### Screening crystals that contain nickel by Debye temperature

Question: which of 14 crystals that contain nickel has a Debye temperature of 316.82 K, within 5.00 K? The Debye temperature is calculated with SevenNet-l3i5 in SevenNet 0.13.0, one candidate at a time.

From earlier calculations, the candidates have the following volumes per atom:

| candidate | structure | volume per atom (Å³) |
|---|---|---|
| AlNiAg | R3m | 15.31 |
| FeNiPt2 | Pmmm | 13.63 |
| AlCoNi | half-Heusler | 13.37 |
| ZrNiP | P-62m | 14.47 |
| NiMo | P2/m | 13.30 |
| CoNiPt6 | P4/mmm | 14.65 |
| Al7Co3Ni2Pt2 | P2/m | 12.65 |
| Ni2PdPtGe4 | Pm | 15.14 |
| NiRuGe2 | Pmn2_1 | 14.49 |
| NiAuSn2 | P3m1 | 20.30 |
| Ni3PtAs8 | R-3 | 16.77 |
| CoNi2Rh | C2/m | 11.65 |
| Ni5CuRu | P-6m2 | 11.49 |
| Ni3Pt | Cu3Au type | 12.15 |

For crystals that contain nickel, a larger volume per atom has mostly gone with a lower Debye temperature in earlier results, and the choice follows this.

Starting with Ni3Pt, the calculation gives 357.41 K. Too high, so next a crystal with a larger volume per atom: FeNiPt2, at 13.63 Å³. It gives 311.46 K. Drawing a straight line through the last two results gives a volume per atom of about 13.46 Å³. The closest remaining crystal is AlCoNi, at 13.37 Å³, with 313.25 K. This matches the target of 316.82 K, so this crystal is the one sought. The search ends after three runs.